**Tuning the mean nearest-neighbour distance of Nb3Sb (Pm-3n) by biaxial strain in the (001) plane**

I wanted to know at which biaxial strain in the (001) plane the mean nearest-neighbour distance of Nb3Sb (Pm-3n) reaches 2.6624 Å, within 0.0020 Å. I answered this with calculations using PBEsol in VASP. My runs can be set up at -1.6, -0.8, 0, +0.8 and +1.6 % and nowhere else.

The first run, at 0 %, gives 2.6946 Å.

So far the value is too high. Since stretching a crystal usually moves its atoms apart, I moved to -1.6 %, which gives 2.6627 Å. With this result the search is finished, after two runs in total.